Target: a density of states near the Fermi level of 0.359 states/eV per atom, within 0.010 states/eV per atom, among 8 films with (11-20) faces that contain nitrogen. Each candidate is calculated separately with LDA in the unnamed plane-wave code.

For each candidate, the mean nearest-neighbour distance from earlier calculations is as follows.

```
candidate,crystal structure,film,mean nearest-neighbour distance (Å)
WMoN2(11-20),P3m1,4.2 Å,2.047
HfWN2(11-20),P-6m2,4.4 Å,2.071
TiMo3C2N2(11-20),P-3m1,7.1 Å,2.054
MnMoN2(11-20),P6_3/mmc,4.2 Å,1.927
NbN(11-20),WC type,14.6 Å,2.159
VMoN2(11-20),P6_3/mmc,5.6 Å,1.960
HfTiTaN3(11-20),P3m1,4.6 Å,2.079
MoN(11-20),P6_3/mmc,5.6 Å,2.053
```

Trend for films with (11-20) faces that contain nitrogen from earlier results: larger mean nearest-neighbour distance, mostly lower density of states near the Fermi level. The search follows this trend.

Starting with HfTiTaN3(11-20) gives 0.575 states/eV per atom. Too high. Moving to a larger mean nearest-neighbour distance, NbN(11-20) (2.159 Å) is calculated next and gives 0.353 states/eV per atom. This meets the target within the tolerance, and the search among the crystals ends here.